A wanted effective hole mass among crystals that contain cadmium: work so far

The task is to find, among 13 crystals that contain cadmium, a crystal whose effective hole mass is 0.27 mₑ to within 0.02 mₑ. Each candidate is calculated separately using SIESTA with LDA.

The table below gives the minimum direct gap of each candidate, as known from earlier calculations.

| candidate | minimum direct gap (eV) |
|---|---|
| Cd5Te4Se (I-4) | 0.634 |
| CdS (P6_3mc) | 1.180 |
| ZnCd3Te3Se (R3m) | 0.420 |
| BeCd2HgSe4 (Pmm2) | 0.461 |
| ZnCd3Se4 (Cm) | 0.652 |
| ZnCdSe2 (P-4m2) | 0.831 |
| CdZnS2 (P6_3mc) | 1.444 |
| Cd4TeS3 (Cm) | 0.424 |
| ZnCdHgTe3 (P3m1) | 0.373 |
| CdSn5O6 (Cm) | 1.241 |
| MgZn2CdO4 (R3m) | 0.436 |
| MgCd2Te3 (I-4m2) | 1.250 |
| Al2CdTe4 (I-4) | 1.763 |

I used a trend from earlier results for crystals that contain cadmium. Those with a larger minimum direct gap mostly also have a larger effective hole mass. I started with Cd4TeS3. Its effective hole mass comes out as 0.23 mₑ. Since the result is too low, I moved to BeCd2HgSe4, whose minimum direct gap is larger at 0.461 eV. The result is 0.16 mₑ. The rule of thumb failed for BeCd2HgSe4, whose result moved away from the target. The minimum direct gap alone does not settle it, so the search continues. Since the result is too low, I moved to ZnCd3Se4, whose minimum direct gap is larger at 0.652 eV. The result is 0.16 mₑ. The value is below the target. I therefore chose ZnCdSe2, with its larger minimum direct gap of 0.831 eV, and got 0.18 mₑ. Drawing a straight line through the two latest results suggests a minimum direct gap of roughly 1.637 eV. The closest remaining crystal is Al2CdTe4, at 1.763 eV, which yields 0.27 mₑ. This crystal is the one that matches the target of 0.27 mₑ, so the search is complete.